### La4TiAs4C (P-6m2): lattice parameter a against pressure

We seek the pressure at which La4TiAs4C (P-6m2) has a lattice parameter a of 9.1283 Å, to within 0.0100 Å. The lattice parameter a is calculated with PET-OMat-S using UPET. Consider only 0, 2, 4 and 6 GPa, since runs at any other setting are not possible here.

Start with 0 GPa. The result is 9.3725 Å. With the value too high, the next setting is chosen on the side indicated by the fact that pressure usually shortens the lattice parameters. This is 4 GPa, and the result is 9.1925 Å. A linear estimate based on the last two runs gives about 5.4 GPa. At 6 GPa, the nearest available setting, the result is 9.1306 Å. Since this agrees with the target 9.1283 Å within the tolerance, the search stops here.

The complete sequence of runs is summarized below.

```
pressure (GPa)   a (Å)
0               9.3725
4               9.1925
6               9.1306
```